**Setting the density of ZnTe (zinc blende) through the choice of biaxial strain in the (001) plane**

At which biaxial strain in the (001) plane does the density of ZnTe (zinc blende) come to 5.341 g/cm³, within 0.007 g/cm³? This is determined with SevenNet-0 in SevenNet 0.13.0. Computations were restricted to -1.2, 0, +1.2 and +2.4 %.

A first run at 0 % gives 5.419 g/cm³. The current value is too high, and stretching a crystal usually lowers its density. Accordingly, +2.4 % is tried next and yields 5.337 g/cm³. This meets the target within tolerance, which ends the search. Interpolation between the runs places exactly 5.341 g/cm³ at about +2.28 %.